Among 11 crystals of space group P4/mmm, I look for one whose effective electron mass is 0.180 mₑ within 0.020 mₑ. Each candidate gets its own r2SCAN calculation in GPAW.

For each candidate, the band gap from earlier calculations is:

\begin{tabular}{lr}
\hline
candidate & band gap (eV) \\
\hline
Pb4TeSe2S & 0.3 \\
Mg2TeS & 1.6 \\
BaSr2Zr3O9 & 3.8 \\
BaCaSn2O6 & 2.1 \\
CsPbBrCl2 & 2.1 \\
CsRbH2 & 2.5 \\
CsKF2 & 5.7 \\
HfGeSO2 & 0.8 \\
Ba3Zr2TiO9 & 2.2 \\
CaHfAl2O6 & 2.6 \\
Ca2SO & 2.8 \\
\hline
\end{tabular}

The choice follows what earlier results show for crystals of space group P4/mmm, namely that the effective electron mass tends to rise with the band gap.

1. The first candidate is CaHfAl2O6, with an effective electron mass of 0.604 mₑ.
2. Too high, so I move to a smaller band gap and pick Pb4TeSe2S (0.3 eV). The result is 0.148 mₑ.
3. Linear estimate from the last two runs: a band gap of about 0.5 eV. Of those left, HfGeSO2 (0.8 eV) is nearest and gives 0.179 mₑ.

This is the crystal I was looking for, so the search ends here.